# Finding the pressure that gives LaYAl2O6 (I-42m) a chosen density

Our aim is a density of 6.248 g/cm³ for LaYAl2O6 (I-42m), within 0.020 g/cm³, by choosing the pressure. We find the right setting through SevenNet-0 calculations done with SevenNet. The settings open to us are limited to 0, 4, 8, 12 and 16 GPa, so only these can be considered.

At 16 GPa, the first calculation yields 6.290 g/cm³. The result is too high. Physics helps with the next choice here: pressure raises the density. Following this, we move to 12 GPa, which gives 6.186 g/cm³. Since the neighbouring settings 12 GPa and 16 GPa give results on either side of the target of 6.248 g/cm³, and both fall outside the tolerance, the search cannot succeed with the settings available. The nearer result belongs to 16 GPa, at 6.290 g/cm³. Linear interpolation between the two suggests a setting of about 14.4 GPa.